Let us find the biaxial strain in the (0001) plane at which BN (P6_3/mmc) reaches a mean nearest-neighbour distance of 1.4328 Å, to within 0.0020 Å. We try settings one at a time, calculating each with VASP 6.6.1 at the r2SCAN+rVV10 level. The available settings are limited to -0.75, 0, +0.75 and +1.5 %.

The first run, at 0 %, gives 1.4441 Å. So far the result is too high. Here it helps that stretching a crystal usually moves its atoms apart. Following that, we move to −0.75 %, which gives 1.4333 Å. That is close enough to the target of 1.4328 Å, and we can stop.